This part of the report searches 10 films that contain oxygen for one with an electron affinity of 3.722 eV, within 0.090 eV, and the electron affinity of each candidate is calculated in turn with PBE in VASP. For each of the candidates, the band gap had already been calculated previously, and the values are listed below.

```
candidate      crystal structure                    film  band gap (eV)
SnPbO2(11-20)                R3m                   7.6 Å           1.39
CdSn2O3(100)                C2/m                   4.6 Å           0.98
Si2N2O(110)               Cmc2_1                   9.4 Å           3.55
YTaO4(100)                 I-4m2                   6.0 Å           1.70
MgSiO3(001)                 C2/c                   9.9 Å           2.99
GeO2(100)                 rutile                  20.1 Å           1.52
HfO2(100)               P4_2/nmc                  14.4 Å           3.86
YAlO3(11-20)                   –  11 Å, O at the surface           3.98
TiO2(001)               I4_1/amd                  19.4 Å           1.40
SiGeO4(001)               P2_1/c                   7.0 Å           2.90
```

For films that contain oxygen, earlier results indicate that a larger band gap usually goes together with a smaller electron affinity. This helped in deciding which candidate to try.

I started with GeO2(100), and its electron affinity comes out as 6.683 eV. The result is too high, which points to a larger band gap. The next candidate is therefore YAlO3(11-20), with a band gap of 3.98 eV, and it gives 2.480 eV. From a linear estimate based on the last two results, the target lies at a band gap of about 3.25 eV. I therefore chose MgSiO3(001), the nearest remaining candidate with 2.99 eV, which gives 3.173 eV. Since the result is too low, I chose a crystal with a smaller band gap next, namely SiGeO4(001) (2.90 eV), and it gives 4.313 eV. After four runs, the search ends without a match. Judging from the results so far and the rule that guided the search, the crystal we are looking for should have a band gap between 2.90 eV and 2.99 eV, yet none of the candidates still untried falls in that range. The closest result came from MgSiO3(001), with 3.173 eV.